### Target density of states near the Fermi level among crystals that contain molybdenum

Which of 11 crystals that contain molybdenum has a density of states near the Fermi level of 0.60 states/eV per atom, to within 0.01 states/eV per atom? Calculations with LDA in GPAW, one candidate at a time, answer this. The crystal structures were relaxed beforehand with r2SCAN+D3(BJ).

For every candidate, the mean atomic mass is known in advance and is listed below.

| candidate | mean atomic mass (u) |
|---|---|
| ReMoSe2S2 (P-6m2) | 84.0 |
| TaMoSe4 (Cm) | 98.8 |
| PtMoSeS3 (Pm) | 77.7 |
| ReMoTe4 (Cm) | 132.1 |
| TaWMoS6 (P3m1) | 72.6 |
| TaWMoS6 (Cm) | 72.6 |
| NbMoTeSe3 (P3m1) | 92.2 |
| ReMoSe2S2 (P3m1) | 84.0 |
| ReMoSeS3 (Pm) | 76.2 |
| ReMoS4 (Cm) | 68.4 |
| VWMoS6 (Cm) | 58.1 |

Previous results for crystals that contain molybdenum point to a trend: a higher mean atomic mass mostly comes with a higher density of states near the Fermi level. The search follows this trend.

The search begins with PtMoSeS3, giving 0.56 states/eV per atom. The result is too low. Choosing a higher mean atomic mass, we take ReMoSe2S2 (P-6m2), whose mean atomic mass is 84.0 u, and get 0.47 states/eV per atom. The result for ReMoSe2S2 (P-6m2) has moved away from the target, against the rule of thumb, so the mean atomic mass is clearly not all that counts. The search continues. Since the value is too low, a crystal with a higher mean atomic mass comes next. That is NbMoTeSe3, at 92.2 u, and it yields 0.61 states/eV per atom. This is the crystal we were looking for, so the search ends here.